Calculations with PBEsol in the unnamed plane-wave code are run on 10 crystals of space group F-43m, one after the other, until one has a phonon-limited resistivity at 300 K of 9 μΩ cm within 1 μΩ cm.

The Drude plasma energy of each candidate is known from earlier calculations:

```
candidate  Drude plasma energy (eV)
TaRuWMo                        5.04
TaWMo2                         7.10
ZrTiIrMo                       5.15
NbWMo2                         7.48
ZrNi4Cu                        3.70
TiCu4Ru                        2.51
ZrZnNi4                        2.76
HfTaAl4                        4.20
InCu4Pd                        5.08
InCu4Sn                        6.21
```

Among crystals of space group F-43m, earlier results link a higher Drude plasma energy to a lower phonon-limited resistivity at 300 K in most cases. We use this to choose.

1. First candidate: HfTaAl4. Result: 20 μΩ cm.
2. The value is above the target, so we pick a higher Drude plasma energy. InCu4Pd has 5.08 eV and gives 14 μΩ cm.
3. From a straight line through the last two points, the target lies near a Drude plasma energy of 5.81 eV. We take InCu4Sn, at 6.21 eV, and get 9 μΩ cm.

This crystal matches the target. No further candidates are needed.